## Identification of a crystal with the required mean nearest-neighbour distance among crystals that contain tellurium

Sought is the crystal among 17 crystals that contain tellurium with a mean nearest-neighbour distance of 3.0522 Å, within 0.0200 Å. The mean nearest-neighbour distance is calculated one candidate at a time with PBEsol in VASP 6.6.1.

Known values of the mean atomic mass for all candidates are as follows.

| candidate | structure | mean atomic mass (u) |
|---|---|---|
| Cd5Te4Se | I-4 | 115.1 |
| CsLuCdTe3 | Cmcm | 133.8 |
| Ni3Sn2Te2 | R-3m | 95.5 |
| SnSb2Te2Se2 | R-3m | 110.8 |
| LiIn3P2Te2 | P-4m2 | 83.6 |
| Ge2BiSb3Te8 | C222 | 124.3 |
| Cs2TeBr3Cl3 | R3m | 82.2 |
| Hg5TeSe4 | I-4m2 | 144.6 |
| Zn3BeTe4 | R3m | 89.4 |
| LiSbTeO | R3m | 68.1 |
| LaGaTe2H2 | Pmm2 | 77.6 |
| AuTe2I | Pmma | 144.8 |
| Zn4HgTe2Se3 | R3m | 95.4 |
| GeBi2Te2S2 | I-4m2 | 115.7 |
| Al3GaTe4 | I-42m | 82.6 |
| Cd2SnPb5Te6Se2 | Fmmm | 143.9 |
| Hg5Te3Se2 | R3m | 154.4 |

Among crystals that contain tellurium, a higher mean atomic mass has mostly been found together with a larger mean nearest-neighbour distance in earlier calculations, and the search is guided accordingly. For LiSbTeO, the first candidate, the mean nearest-neighbour distance comes out as 2.5557 Å. Since the value is too low, CsLuCdTe3 is calculated next for its higher mean atomic mass of 133.8 u. The result is 3.0010 Å. A straight line through the last two points meets the target at a mean atomic mass of about 141.4 u. The nearest remaining crystal is Cd2SnPb5Te6Se2 (143.9 u), which gives 3.0576 Å. The search among the crystals ends here, since this one fulfils the condition.